Sought: one of 12 silver vacancies with a defect formation energy of 0.226 eV, within 0.030 eV. Candidates are calculated one at a time with MACE-MPA-0 in MACE 0.3.16. For each candidate, the maximum shift of a host atom from earlier calculations is:

```
candidate    crystal structure                                                                  defect  max. shift of a host atom (Å)
SrAg2                     Imma                                            Ag vacancy, cell of 23 atoms                          0.130
AlAg                   WC type  Ag vacancy, +0.8% biaxial strain in the (0001) plane, cell of 35 atoms                          0.076
NaAg2              cubic Laves                                            Ag vacancy, cell of 23 atoms                          0.025
Ag                         fcc                                            Ag vacancy, cell of 26 atoms                          0.030
AgO                   P4_2/mmc                                            Ag vacancy, cell of 31 atoms                          0.180
Al2CuAg                   P2/m                                            Ag vacancy, cell of 31 atoms                          0.091
CoAgAs4                 P2_1/c                                            Ag vacancy, cell of 23 atoms                          1.173
AlAg6Sn                   Pmm2                              Ag vacancy (site 3 of 4), cell of 31 atoms                          0.158
Cu3AgBr4                 P-42m     Ag vacancy, −2% biaxial strain in the (001) plane, cell of 31 atoms                          0.160
Zn3Ag3Ge2                 Pmm2                              Ag vacancy (site 1 of 2), cell of 31 atoms                          0.101
Ni2CuAg3Sn2               Amm2              Ag vacancy (next to 4 Ag, 4 Ni and 4 Sn), cell of 31 atoms                          0.269
Ag3IBr2                  P-3m1                             Ag vacancy (next to 6 Br), cell of 23 atoms                          0.085
```

For silver vacancies, earlier results link a larger maximum shift of a host atom to a lower defect formation energy in most cases. The choice follows this rule.

Starting with the Ag vacancy in AgO gives a defect formation energy of 0.598 eV.

This is too high, so the next candidate has a larger maximum shift of a host atom: the Ag vacancy in Ni2CuAg3Sn2, with 0.269 Å. It gives 0.208 eV.

This is within the tolerance, and the search stops at this crystal after two runs.